Among 12 crystals that contain sulfur, the one with a band gap of 4.086 eV, within 0.100 eV, is sought. The band gap is calculated for one candidate at a time, with MS-B86bl in VASP 6.6.1. Known values of mean atomic mass are given for all candidates in the following table.

| candidate | mean atomic mass (u) |
|---|---|
| PbS (zinc blende) | 119.63 |
| Ga2Cu2Se3S (C2) | 66.94 |
| ZnHgSeS (P3m1) | 94.25 |
| ZrSiS4 (I4_1/amd) | 41.26 |
| LiNbS3 (R3c) | 39.21 |
| CdS (wurtzite) | 72.23 |
| Cu3AsS4 (P-43m) | 49.23 |
| Ba3SeS2 (P-3m1) | 92.51 |
| HgPb3S4 (P-43m) | 118.80 |
| LiAlS2 (I-42d) | 24.51 |
| Ca3SeS2 (P-3m1) | 43.89 |
| VCu3S4 (P-43m) | 46.23 |

Among crystals that contain sulfur, a higher mean atomic mass has mostly been found together with a smaller band gap. The choice of candidates is guided by this. The first choice is HgPb3S4, with a result of 0.233 eV. This is too low. So a crystal with a lower mean atomic mass is taken next: LiAlS2, with 24.51 u. It gives 4.146 eV. This is the crystal that was looked for, and the search ends.